# Selection of a crystal from films that contain barium by its minimum direct gap

Which of 10 films that contain barium reaches a minimum direct gap of 1.99 eV? A deviation of up to 0.06 eV is accepted. The candidates are calculated one after the other, using PBEsol in VASP 6.6.1.

The following table gives the mean nearest-neighbour distance of the candidates. These values come from earlier calculations.

```
candidate	crystal structure	film	mean nearest-neighbour distance (Å)
BaAg2SnSe4(010)	I222	3.7 Å	2.582
BaCdAsF(100)	P4/nmm	8.8 Å	2.597
Ba2Bi2Se3O2(010)	C2/m	4.2 Å	2.370
BaZnAsF(100)	P4/nmm	6.3 Å	2.488
BaSrTe2(110)	–	9 Å, Ba at the surface	3.289
BaTaSbO6(11-20)	P312	8.1 Å	2.009
BaZnO2(10-10)	P3_121	6.8 Å	2.057
BaSrTiSnO6(100)	I-4	11.3 Å	2.060
Ba2S3(110)	I4_1md	8.3 Å	2.630
BaCeO3(001)	Pnma	9.3 Å	2.260
```

Earlier results for films that contain barium show a trend. Those with a larger mean nearest-neighbour distance mostly have a smaller minimum direct gap. This guides the choice of candidates. The search starts with BaSrTiSnO6(100). The calculated minimum direct gap is 2.60 eV. The value lies above the target. So the next candidate should have a larger mean nearest-neighbour distance. BaZnAsF(100) is chosen, at 2.488 Å. Its result is 0.89 eV. A linear estimate from the last two results gives a mean nearest-neighbour distance of about 2.213 Å. The closest remaining candidate is BaCeO3(001), with 2.260 Å. Its result is 1.97 eV. This crystal is the one sought. The search ends after three runs.